Finding the pressure that gives Co (fcc) a chosen density

At which pressure does the density of Co (fcc) come to 9.350 g/cm³? The tolerance is 0.030 g/cm³. To answer this, I ran PBE calculations in SIESTA 5.4.2. The set of possible settings is 0, 5, 10 and 20 GPa, and no others can be run.

The first run, at 0 GPa, gives 8.992 g/cm³.

So far the result is too low. Since pressure raises the density, the next setting should be 5 GPa. The run with 5 GPa gives 9.176 g/cm³.

The last two runs define a straight line. This line reaches the target at roughly 9.7 GPa. The run at the nearest setting, 10 GPa, gives 9.342 g/cm³.

This is within the tolerance. The search is complete.